Using the unnamed code with PBEsol, we calculate the effective electron mass of one candidate at a time until one of the 12 crystals of space group Cc comes within 0.02 mₑ of 0.08 mₑ.

The following table gives the band gap for each candidate, as obtained in earlier calculations.

```json
[
  {"candidate": "ZnBeCdTe3", "band gap (eV)": 1.54},
  {"candidate": "In2TeS2", "band gap (eV)": 0.94},
  {"candidate": "ZnSnAsP", "band gap (eV)": 0.33},
  {"candidate": "Ga2TeSeS", "band gap (eV)": 1.71},
  {"candidate": "SiGe5N8", "band gap (eV)": 2.69},
  {"candidate": "Cd3Se2S", "band gap (eV)": 0.63},
  {"candidate": "AgHgAsO3", "band gap (eV)": 1.63},
  {"candidate": "GaCuSeS", "band gap (eV)": 0.47},
  {"candidate": "SiGeN2O", "band gap (eV)": 3.81},
  {"candidate": "AlGaInN3", "band gap (eV)": 1.66},
  {"candidate": "NaH3SeO5", "band gap (eV)": 3.81},
  {"candidate": "Ge2SnN4", "band gap (eV)": 0.85}
]
```

Earlier results for crystals of space group Cc show that those with a larger band gap mostly have a larger effective electron mass. We use this to guide the choice.

The search starts at ZnBeCdTe3, and the effective electron mass we obtain is 0.12 mₑ.

The result is above the target, so the next candidate should have a smaller band gap. We take In2TeS2, whose band gap is 0.94 eV, and get 0.13 mₑ.

The result for In2TeS2 moved away from the target, against the rule of thumb. So band gap is not all that counts, and we carry on with the search. Since we are above the target, we move to a smaller band gap. The candidate is Ge2SnN4 (0.85 eV), and it gives 0.15 mₑ.

With Ge2SnN4, the result moved away from the target although the band gap pointed the other way. We take this into account and go on. To bring the result down, we pick a crystal with a smaller band gap, namely Cd3Se2S at 0.63 eV. The calculation gives 0.07 mₑ.

This crystal is the one we were looking for, since its result lies within the tolerance of the target.